Biaxial strain in the (001) plane needed to reach a target Fermi velocity in ZrN (rock salt)

The task is to find the biaxial strain in the (001) plane at which ZrN (rock salt) has a Fermi velocity of 9.935 ×10⁵ m/s, to within 0.020 ×10⁵ m/s. The calculations use PBE in Elk 10.4.9. For this question, results exist at -0.75, 0, +0.75 and +1.5 % only.

The first run, at 0 %, gives 10.083 ×10⁵ m/s. Since the result is too high and a single run gives no direction, the next calculation is at +1.5 %. The result is 9.803 ×10⁵ m/s.

The last two results, joined by a straight line, reach the target at about +0.79 %. Taking the nearest available setting, +0.75 %, gives 9.942 ×10⁵ m/s. The value is within the tolerance, which completes the search after three runs.